For ZnPbSe2 (R-3m), the aim is a mean nearest-neighbour distance of 2.802 Å, within 0.002 Å, and the quantity to be varied is the biaxial strain in the (0001) plane. The calculations were carried out at the SevenNet-l3i5 level in SevenNet. Calculations are, however, available only at -3.6, -2.4, -1.2 and 0 %, so the answer must be drawn from these settings alone.

The calculation at 0 % returns 2.818 Å. −2.4 % is the setting taken next. The reasoning is straightforward: the value is at present too high, and stretching a crystal usually moves its atoms apart. At −2.4 % the calculation gives 2.787 Å. Drawing a straight line through the two most recent results, one expects the target at roughly −1.2 %. At −1.2 %, the nearest available setting, the value is 2.803 Å. This falls within the tolerance, and the search concludes after three runs.